We want to find the pressure at which the band gap of Ge (diamond) reaches 0.12 eV, within 0.04 eV. To answer this, we run calculations with PBEsol in VASP. For this question, the available settings are 0, 3, 4.5 and 6 GPa, and we cannot compute any values in between.

We start at 0 GPa and obtain 0.00 eV. I start at one end of the range, and the result falls short. This leaves settings on one side only. With 3 GPa, the value becomes 0.22 eV. The target of 0.12 eV lies between the results for 0 GPa and 3 GPa, two neighbouring settings, but neither result falls within the tolerance. The closest is 3 GPa, with 0.22 eV. A straight line between the two results reaches the target at about 1.6 GPa.